Finding the pressure that gives LiNbO3 (R3c) a chosen maximum zone-centre phonon frequency without LO shift

At which pressure does the maximum zone-centre phonon frequency without LO shift of LiNbO3 (R3c) come to 864.5 cm⁻¹, within 2.0 cm⁻¹? The following runs with SevenNet-0+D3(BJ) in SevenNet settle this. Calculations are available only at the following settings: 0, 1.5, 3 and 6 GPa.

A first run at 0 GPa yields 847.4 cm⁻¹. Since the first run already sat at one end of the range and fell short, the search can only continue in one direction. The next run uses 1.5 GPa and returns 852.8 cm⁻¹.

Drawing a straight line through the last two results, we expect the target near 4.8 GPa. We run the closest available setting, 6 GPa, and get 868.7 cm⁻¹. The target is bracketed by the runs at 1.5 GPa and 6 GPa. A run at 3 GPa, in between, gives 858.2 cm⁻¹. At this point the search has run out of settings to try. The results for 3 GPa and 6 GPa, which sit next to each other, lie on either side of 864.5 cm⁻¹, but both fall outside the tolerance. We report 6 GPa as the closest, with 868.7 cm⁻¹, and note that linear interpolation would place the target near 4.8 GPa.